Finding the strain along [001] under uniaxial stress that gives SiGe2 (Pmn2_1) a chosen density

In this part I wanted to find out at which strain along [001] under uniaxial stress the density of SiGe2 (Pmn2_1) reaches 4.538 g/cm³, within 0.004 g/cm³. To answer this I ran calculations with LDA in VASP. The settings available to me were -4.5, -3, -1.5 and 0 %, and no others.

I began with a run at 0 %, which gave 4.508 g/cm³. The value so far was too low. Since stretching a crystal usually lowers its density, I moved to −1.5 %, which gave 4.537 g/cm³. Since this lies within the tolerance, I took it as the final result and stopped.